At what pressure does the density of AlGa7N8 (Cm) come to 5.96 g/cm³, within 0.01 g/cm³? Calculations with PBEsol in VASP will settle this. It is worth stating the constraint explicitly: the only settings available for runs are 0, 2, 4, 6 and 8 GPa.

The first calculation is done at 8 GPa. It gives 6.01 g/cm³. The value so far is too high. Since pressure raises the density, the next setting should lie on the side this indicates, and so we take 4 GPa, which gives 5.90 g/cm³. A linear estimate from the last two runs puts the target at roughly 6.2 GPa. The nearest setting is 6 GPa, which gives 5.96 g/cm³. The result is close enough to the target of 5.96 g/cm³, and no further runs are needed.